At what share of Sb replaced by As does the Debye temperature of Al4BSb5 (Imm2) reach 325 K, within 4 K? We answer this with calculations using SevenNet-0 in SevenNet 0.13.0. Only the following settings are available for runs: 40, 60, 80 and 100 %.

The run at 60 % comes first and gives 305 K. The value is below the target. With only one run we do not yet know the direction, so we try 40 % and obtain 267 K. Since the value moved the wrong way, the next setting is 80 %, on the other side. The result is 325 K. This result is close enough to the target of 325 K, and we stop here after three runs.